The search looks among 13 films with (11-20) faces for one with an electron affinity of 3.637 eV, within 0.100 eV. Candidates are calculated one by one with LDA in CP2K. The table lists the band gap of each candidate from earlier calculations.

\begin{tabular}{lrrr}
\hline
candidate & crystal structure & film & band gap (eV) \\
\hline
AlGaSbAs(11-20) & P3m1 & 4.1 Å & 1.61 \\
Hg2TeS(11-20) & R3m & 6.6 Å & 0.81 \\
AlGaSbP(11-20) & R3m & 4.1 Å & 1.66 \\
Hg2AsI(11-20) & R3m & 8.9 Å & 1.19 \\
AlGaB2N4(11-20) & P3m1 & 7.2 Å & 2.17 \\
LaCuO2(11-20) & R-3m & 3.9 Å & 2.46 \\
SiGe2Pb(11-20) & P3m1 & 8.3 Å & 0.33 \\
LaYO3(11-20) & P3m1 & 5.7 Å & 2.50 \\
SnPbTeSe(11-20) & R3m & 4.4 Å & 1.00 \\
Zn2SeS(11-20) & R3m & 7.8 Å & 2.18 \\
YAgSe2(11-20) & P3m1 & 6.2 Å & 1.15 \\
CdGeTe2(11-20) & – & 8 Å, Cd at the surface & 0.59 \\
SiGe(11-20) & wurtzite & 5.8 Å, H-capped & 2.16 \\
\hline
\end{tabular}

Earlier data on films with (11-20) faces show that the electron affinity is mostly smaller where the band gap is larger. This holds for films with (11-20) faces and directs the search. The first candidate is LaYO3(11-20), with an electron affinity of 1.554 eV. The target lies above this value, so Hg2TeS(11-20), at a smaller band gap of 0.81 eV, is calculated next: 4.488 eV. The last two results, joined by a straight line, point to a band gap of about 1.30 eV. Hg2AsI(11-20), at 1.19 eV, is the closest left and gives 4.108 eV. Linear estimation places the target at a band gap near 1.66 eV. Among the candidates left, AlGaSbP(11-20) lies nearest, at 1.66 eV, and its result is 3.890 eV. A straight line through the last two points suggests a band gap of about 2.21 eV, so Zn2SeS(11-20), with 2.18 eV, is next. It gives 3.676 eV. This crystal satisfies the target, and no further candidates are needed.